The biaxial strain in its plane at which the film height of GaInSe2 (single layer) reaches 5.064 Å, within 0.004 Å, is sought here by calculations with MACE-MPA-0 in MACE. The settings considered here are restricted to 0, +0.75, +1.5 and +2.25 %.

A first calculation at +2.25 % gives 5.037 Å.

The first calculation used the setting at one end of the range and gave a value below the target. The search was accordingly restricted to the remaining side, where +1.5 % yielded 5.065 Å.

The target of 5.064 Å is thus reached at +1.5 %, with 5.065 Å.

By interpolation between the runs, the target of exactly 5.064 Å is placed at about +1.527 %.